At what pressure does Ru (hcp) have a Fermi velocity of 6.996 ×10⁵ m/s, within 0.010 ×10⁵ m/s? PBEsol runs in VASP 6.6.1 are used to find out. At 0, 2, 4, 6 and 8 GPa a run is possible, and at no other setting.

Starting at 4 GPa yields 7.105 ×10⁵ m/s. Too high so far. With a single point the direction is unknown, so 8 GPa is tried next, giving 7.204 ×10⁵ m/s. The last two results, joined by a straight line, point to about -0.4 GPa. At 0 GPa, the closest setting, the value is 7.001 ×10⁵ m/s. This lies within the tolerance. Done in three runs.